**Which thickness of a hydrogen-capped film with (110) faces gives SiGe (zinc blende) the minimum direct gap we want?**

The goal is to find the thickness of a hydrogen-capped film with (110) faces that brings the minimum direct gap of SiGe (zinc blende) to 2.1 eV, with a tolerance of 0.1 eV. Each run is a PBEsol calculation in GPAW. Keep in mind that runs exist for 3.9, 5.9, 7.9 and 9.8 Å only.

The calculation at 7.9 Å comes out at 1.1 eV. We are below the target. To find out which direction helps, we run at 3.9 Å as well, which gives 2.1 eV. The result is within the tolerance, and the search is finished after two runs.